Finding the biaxial strain in the (001) plane that gives Sr2HfSnO6 (P4/m) a wanted minimum direct gap

At which biaxial strain in the (001) plane does the minimum direct gap of Sr2HfSnO6 (P4/m) reach 3.810 eV, within 0.030 eV? We answer this with LDA calculations in VASP 6.6.1. The structures themselves were relaxed with PBEsol, not with the method used for the values. Only the settings -1, 0, +1 and +2 % are available for runs.

The first run, at -1 %, gives 4.148 eV.

The first result, taken at an end of the range, was too high. That leaves settings on one side only, so we go on with +1 %, which yields 3.820 eV. That is close enough to the target of 3.810 eV, and we are done after two runs.